Matching a desired formation energy within a set of crystals with the spinel structure

The question here is which of 10 crystals with the spinel structure has a formation energy of -0.555 eV/atom, within 0.050 eV/atom. The formation energy is calculated with PBEsol in VASP 6.6.1, one candidate at a time.

The following table gives the known mean atomic mass for every candidate.

```
candidate  mean atomic mass (u)
AlFe2O4                      29
Mn2NiS4                      42
In2FeO4                      50
HfFe2O4                      51
Cu2SiO4                      31
In2NiO4                      50
Cr2HgS4                      62
CaAl2S4                      32
Zn2GeO4                      38
CuRh2Se4                     84
```

Earlier results help here. Among crystals with the spinel structure, those whose mean atomic mass is higher mostly have a formation energy that is higher, and this guides the choice.

For In2FeO4, the first candidate, the result is -1.390 eV/atom. Being below the target, this points to a higher mean atomic mass, so we try CuRh2Se4 at 84 u. It yields -0.400 eV/atom. The result is too high. Following the rule of thumb, we pick Cr2HgS4, which has a lower mean atomic mass of 62 u, and obtain -0.585 eV/atom. This crystal is the one we were looking for, found after three runs.